## Step by step: choosing the biaxial strain in its plane for a wanted minimum optical phonon frequency in Ge2CO2 (single layer)

We searched for the biaxial strain in its plane at which Ge2CO2 (single layer) had a minimum optical phonon frequency of 161.3 cm⁻¹, allowing a deviation of 0.7 cm⁻¹. All runs used PBEsol in VASP. We could only run calculations at -3, -1.5, 0, +1.5 and +3 %, so we limited the search to these settings.

The first run, at +3 %, gave 171.0 cm⁻¹.

We had started at one end of the range, and the result there was already too high. Because no setting lay further out on that side, the search could only continue in the other direction. The next run used +1.5 % and returned 170.8 cm⁻¹.

That step was in the right direction but too short, so we continued to 0 %. It gave 166.0 cm⁻¹.

Using a linear estimate from the last two runs, we expected the target at about -1.5 %. The run at -1.5 %, the nearest available setting, gave 161.1 cm⁻¹.

That result fell within the tolerance of the target, and we ended the search after four runs.